# Crystals that contain niobium screened for a target refractive index

Which of 16 crystals that contain niobium has a refractive index of 1.869, within 0.030? To answer this, the refractive index is calculated with PBEsol in the unnamed code for one candidate after another. The table below lists the minimum direct gap of every candidate, taken from earlier calculations.

```json
[
  {"candidate": "NbBiO4", "structure": "P2/c", "minimum direct gap (eV)": 2.228},
  {"candidate": "Nb6PbO16", "structure": "Amm2", "minimum direct gap (eV)": 2.309},
  {"candidate": "Sr2Nb2O7", "structure": "C2/m", "minimum direct gap (eV)": 4.200},
  {"candidate": "ScNbO4", "structure": "I4_1/a", "minimum direct gap (eV)": 3.621},
  {"candidate": "NbGaF6", "structure": "R-3", "minimum direct gap (eV)": 3.253},
  {"candidate": "LiNbO3", "structure": "C2/c", "minimum direct gap (eV)": 3.667},
  {"candidate": "KNbO3", "structure": "R-3", "minimum direct gap (eV)": 4.038},
  {"candidate": "TaNbV2O10", "structure": "Pm", "minimum direct gap (eV)": 1.886},
  {"candidate": "Rb2KNb3O9", "structure": "P3m1", "minimum direct gap (eV)": 2.557},
  {"candidate": "RbKNb2O6", "structure": "R3m", "minimum direct gap (eV)": 2.298},
  {"candidate": "ScNbO4", "structure": "P2/c", "minimum direct gap (eV)": 3.587},
  {"candidate": "TaNbBi2O8", "structure": "P2", "minimum direct gap (eV)": 2.388},
  {"candidate": "KNaNb2O6", "structure": "R3m", "minimum direct gap (eV)": 2.216},
  {"candidate": "NbGaO4", "structure": "C2/m", "minimum direct gap (eV)": 3.837},
  {"candidate": "KNbO3", "structure": "R3m", "minimum direct gap (eV)": 3.050},
  {"candidate": "Sr2NbGaO6", "structure": "Fm-3m", "minimum direct gap (eV)": 3.384}
]
```

Since earlier results for crystals that contain niobium mostly pair a larger minimum direct gap with a lower refractive index, the minimum direct gap of each candidate serves as a guide to its refractive index. Starting with KNbO3 (R-3), the calculated refractive index is 1.963. This is too high, so the next candidate has a larger minimum direct gap: Sr2Nb2O7, whose minimum direct gap is 4.200 eV. It gives 1.862. The result lies within the tolerance, which makes this the crystal the search set out to find.